Which biaxial strain in the (0001) plane puts the mean nearest-neighbour distance of ScZnAlO4 (R3m) at 1.918 Å, within 0.001 Å? Calculations with PET-MAD-S 1.6 in UPET 0.3.1 settle it. Runs are only available at -3, -2, -1 and 0 %.

The first run, at 0 %, gives 1.926 Å. Since stretching a crystal usually moves its atoms apart and the value so far is too high, −1 % is the next setting to try. It gives 1.922 Å. A linear estimate from the last two runs points to about −2.0 %, so I ran the nearest setting, −2 %: 1.917 Å. That meets the target of 1.918 Å within the tolerance, so no further runs are needed.